# A search of crystals of 5 elements for a target band gap

In this example we ask which of 10 crystals of 5 elements has a band gap of 3.84 eV, within 0.20 eV. The band gap is calculated for one candidate at a time, using HSE06 in VASP 6.6.1. All structures had been relaxed beforehand, using r2SCAN. Before we begin, we collect the known values of mean atomic mass for all candidates in a table.

```
candidate       structure  mean atomic mass (u)
Cu2HgPbSeS3            P1                 88.75
Cu2HgGeTe2S2         Fmm2                 89.95
Mg3ZnSiSnO8           R3m                 29.51
CdAg2SnSe2S2         Aem2                 83.62
TiZnCu2Se2S2         Fmm2                 57.80
CuAgHgGeSe4           I-4                 95.06
Zn2Si2SbAsP2           P1                 55.70
Mg2Ag4GeSnSe8          C2                 81.45
ZnCu2GeSe2S2         Fmm2                 60.90
NaLi2Lu3Rh3Sb3       Imm2                102.98
```

Among crystals of 5 elements, a higher mean atomic mass has mostly gone together with a smaller band gap in earlier results. This helps us decide which candidate to try next.

To begin with, we calculate CuAgHgGeSe4 and find a band gap of 0.42 eV. The result falls short of the target. Following the rule of thumb, we move to a lower mean atomic mass and calculate Mg3ZnSiSnO8, whose mean atomic mass is 29.51 u. The result is 4.19 eV. We are above the target, so we look for a higher mean atomic mass. The choice falls on Zn2Si2SbAsP2, with 55.70 u, which gives 1.50 eV. At this point the search has no crystal to propose. With 3.84 eV as the goal, the results so far and the rule we followed indicate a mean atomic mass between 29.51 u and 55.70 u for the wanted crystal. None of the remaining candidates has a value in that range. For reference, the closest result was that of Mg3ZnSiSnO8, at 4.19 eV.